My aim is a crystal among 11 crystals that contain calcium with a volume per atom of 34.74 Å³, give or take 0.40 Å³. I run MACE-MPA-0 calculations in MACE for one candidate after another. The following table lists the known mean atomic mass for each candidate.

| candidate | mean atomic mass (u) |
|---|---|
| CaCrO4 (I4_1/amd) | 26.0 |
| CaSnB2O6 (R-3) | 27.6 |
| Ca2TiGeO6 (R3) | 29.7 |
| CaZrRu2O6 (R32) | 42.9 |
| Ba2CaTi3O9 (Amm2) | 40.2 |
| CaSnSO2 (P4/mmm) | 44.6 |
| CaCdAsI (P-6m2) | 88.6 |
| SrCaPb2O6 (I-42m) | 63.8 |
| CaLaRu2O6 (Fm-3m) | 47.7 |
| Ca3SiO (Imma) | 32.9 |
| SrCaFe4As4 (Cmmm) | 65.1 |

For crystals that contain calcium, the volume per atom is mostly larger where the mean atomic mass is higher, according to earlier results. This guided my choice.

First I calculated CaSnSO2, and the volume per atom is 17.09 Å³. The value is below the target. I therefore chose SrCaFe4As4, with its higher mean atomic mass of 65.1 u, and got 17.41 Å³. The value is too low. So the next pick is CaCdAsI, whose mean atomic mass is higher, at 88.6 u. It gives 34.53 Å³. This is the crystal I was looking for, so the search ends after three runs.